## Finding the pressure at which ReCl6 (R-3) reaches the wanted density of states near the Fermi level

Using LDA in GPAW 26.7.0, we search for the pressure at which the density of states near the Fermi level of ReCl6 (R-3) equals 0.729 states/eV per atom within 0.008 states/eV per atom. Structures come from an earlier relaxation with r2SCAN+rVV10. Runs are possible only at 0, 2, 4 and 6 GPa.

We start at 0 GPa and obtain 0.847 states/eV per atom. Since the first run, at an extreme setting, came out too high, settings on only one side are left. Next: 4 GPa, giving 0.728 states/eV per atom. That lies within tolerance of the target of 0.729 states/eV per atom. The search ends after two runs. Interpolated between runs, exactly 0.729 states/eV per atom corresponds to about 3.97 GPa.